For NbSn3S8 (P-3m1), we search for the pressure that brings the mean nearest-neighbour distance to 2.5113 Å within 0.0006 Å. Each run is an r2SCAN+D3(BJ) calculation in the unnamed code. For this question the available settings are 0, 0.5, 1 and 2 GPa. Intermediate values cannot be run.

A first run at 0 GPa yields 2.5225 Å. The result so far is too high, and pressure usually brings the atoms closer together. On that basis the search continues with 1 GPa, which returns 2.5167 Å. From the last two runs, a linear estimate gives about 1.93 GPa. At 2 GPa, the nearest available setting, the result is 2.5112 Å. With this result inside the tolerance, the search is complete. It took three runs in total.